# Searching films with (110) faces that contain gold for a chosen maximum atomic spin moment

Here is our question. Which of 11 films with (110) faces that contain gold has a maximum atomic spin moment of 1.914 μB, within 0.100 μB? We calculate the maximum atomic spin moment for one candidate at a time, using PBE in VASP 6.6.1.

We already know the density of states near the Fermi level for every candidate from earlier calculations. Here they are.

```json
[
  {"candidate": "MnCo2Au(110)", "crystal structure": "Pmm2", "film": "6.4 Å", "DOS within 0.2 eV of the Fermi level (states/eV per atom)": 1.05},
  {"candidate": "Ni2AuIr(110)", "crystal structure": "Pmmm", "film": "6.5 Å", "DOS within 0.2 eV of the Fermi level (states/eV per atom)": 1.54},
  {"candidate": "Fe2CoAu(110)", "crystal structure": "Pmmm", "film": "6.5 Å", "DOS within 0.2 eV of the Fermi level (states/eV per atom)": 0.98},
  {"candidate": "TiZn2Ni2Au(110)", "crystal structure": "P4mm", "film": "8.4 Å", "DOS within 0.2 eV of the Fermi level (states/eV per atom)": 0.69},
  {"candidate": "VAu4(110)", "crystal structure": "I4/m", "film": "13.8 Å", "DOS within 0.2 eV of the Fermi level (states/eV per atom)": 0.94},
  {"candidate": "CrAu4(110)", "crystal structure": "I4/m", "film": "13.9 Å", "DOS within 0.2 eV of the Fermi level (states/eV per atom)": 0.47},
  {"candidate": "MnAlAu2(110)", "crystal structure": "Heusler", "film": "4.5 Å", "DOS within 0.2 eV of the Fermi level (states/eV per atom)": 0.49},
  {"candidate": "Mn2NiAu(110)", "crystal structure": "P4/mmm", "film": "8.3 Å", "DOS within 0.2 eV of the Fermi level (states/eV per atom)": 0.54},
  {"candidate": "CuAuPtRu(110)", "crystal structure": "Pmm2", "film": "6.7 Å", "DOS within 0.2 eV of the Fermi level (states/eV per atom)": 1.16},
  {"candidate": "Zn2CoAu(110)", "crystal structure": "P4/mmm", "film": "6.6 Å", "DOS within 0.2 eV of the Fermi level (states/eV per atom)": 0.94},
  {"candidate": "CoAu(110)", "crystal structure": "P4/mmm", "film": "7.8 Å", "DOS within 0.2 eV of the Fermi level (states/eV per atom)": 1.41}
]
```

Here is a useful pattern from earlier results. Among films with (110) faces that contain gold, the maximum atomic spin moment is mostly smaller when the density of states near the Fermi level is higher. This guides the search.

Our first choice is MnAlAu2(110). For it we obtain 4.139 μB. The value lies above the target. The next candidate should have a higher density of states near the Fermi level. MnCo2Au(110) has 1.05 states/eV per atom, and it gives 3.829 μB. The target is lower than this. We move to a crystal with a higher density of states near the Fermi level. That is Ni2AuIr(110), at 1.54 states/eV per atom. The result is 0.719 μB. A linear estimate from the last two results places the target near a density of states near the Fermi level of 1.35 states/eV per atom. The closest remaining candidate is CoAu(110), at 1.41 states/eV per atom, giving 1.924 μB. Here we have found the crystal we were looking for. No more candidates need checking.